This section searches for the biaxial strain in the (001) plane that brings the density of LaPd2Si2 (I4/mmm) to 7.385 g/cm³, to within 0.008 g/cm³, using PBE calculations in VASP. Calculations can be run only at the settings -0.75, 0, +0.75 and +1.5 %, so the answer has to be taken from among these values.

At 0 %, the first run yields 7.332 g/cm³. It is known that stretching a crystal usually lowers its density. As the value obtained so far is too low, the search moves to −0.75 %, and the result there is 7.388 g/cm³. The target, 7.385 g/cm³, is reached within the tolerance, so the search ends.